This entry documents a search among 10 crystals that contain iodine for a band gap of 1.45 eV (tolerance 0.06 eV), evaluating candidates individually with PBEsol in GPAW. The geometries used here were obtained from an earlier relaxation with rev-vdW-DF2.

The following table gives the known mean atomic mass for all candidates.

| candidate | structure | mean atomic mass (u) |
|---|---|---|
| Tl2ICl | Amm2 | 142.78 |
| In4Se2SI | Cm | 97.02 |
| SrPbSbI | R3m | 135.87 |
| FeI2 | P-3m1 | 103.21 |
| FeI2 | CdI2 type | 103.21 |
| Cd2Si2As3I3 | Cm | 88.65 |
| NiI2 | R-3m | 104.16 |
| PbIBr | P3m1 | 138.00 |
| SeSI4 | Cmmm | 103.11 |
| In2PI | P-6m2 | 96.88 |

In earlier results for crystals that contain iodine, the band gap was mostly larger when the mean atomic mass was higher. This tendency is used to select among the candidates. The first candidate is In4Se2SI, with a band gap of 0.00 eV. This result is too low. A crystal with a higher mean atomic mass is therefore next. This is SrPbSbI, with a mean atomic mass of 135.87 u. It gives 1.21 eV. Too low, so the search moves to a higher mean atomic mass. Tl2ICl, with 142.78 u, gives 1.45 eV. As the result falls within the tolerance, this crystal is the one the search was for.